Which of 14 crystals that contain magnesium has a band gap of 1.380 eV, within 0.100 eV? The band gap is calculated with PBE in VASP 6.6.1, one candidate at a time.

The following table lists the mean nearest-neighbour distance of each candidate, taken from earlier calculations.

| candidate | structure | mean nearest-neighbour distance (Å) |
|---|---|---|
| Mg3SnO4 | C2/m | 2.127 |
| MgMnS2 | Cm | 2.596 |
| Sr2CaMgC4O12 | Pm | 1.522 |
| Mg2CrFe | P4/mmm | 2.777 |
| MgZn3Si2Sn2N8 | C2 | 1.885 |
| MgZnPb2Te4 | Cm | 2.825 |
| MgZn2O3 | P6_3mc | 1.998 |
| Mg4ZrSiO8 | C2/m | 1.916 |
| LuMg3 | Cu3Au type | 3.263 |
| MgPbSeS | Pmm2 | 2.671 |
| MgZnSiO4 | Imma | 1.800 |
| Mg10TlPb | C2 | 3.191 |
| MgCuGe2O4 | Pm | 1.912 |
| MgO | Pm-3n | 1.989 |

Since earlier results for crystals that contain magnesium show that those with a larger mean nearest-neighbour distance mostly have a smaller band gap, the mean nearest-neighbour distance of each candidate offered a guide to where its band gap would lie.

The search starts with Mg3SnO4, which gives a band gap of 1.075 eV.

The result is too low. Turning to a smaller mean nearest-neighbour distance, the next candidate is MgZn2O3 (1.998 Å), which gives 1.323 eV.

This matches the target of 1.380 eV, so the search stops with this crystal.